## Finding the pressure that gives Ir (fcc) the wanted volume per atom

The goal is to find the pressure at which the volume per atom for Ir (fcc) comes to 13.919 Å³, within 0.020 Å³. I ran PBEsol calculations in Quantum ESPRESSO at several settings. Keep in mind that runs are only possible at 0, 2.5, 5 and 7.5 GPa, so the answer has to be one of those settings.

At 0 GPa, the first calculation comes out at 14.048 Å³.

The current value is too high, and pressure lowers the volume per atom. That makes 5 GPa the sensible next step. It gave 13.873 Å³.

Between 0 GPa and 5 GPa the value crosses the target, so 2.5 GPa is next. It comes out at 13.959 Å³.

The target of 13.919 Å³ falls between the results for 2.5 GPa and 5 GPa, two neighbouring settings, yet neither one is close enough. 2.5 GPa comes nearest at 13.959 Å³. Interpolating linearly between them puts the target at roughly 3.7 GPa.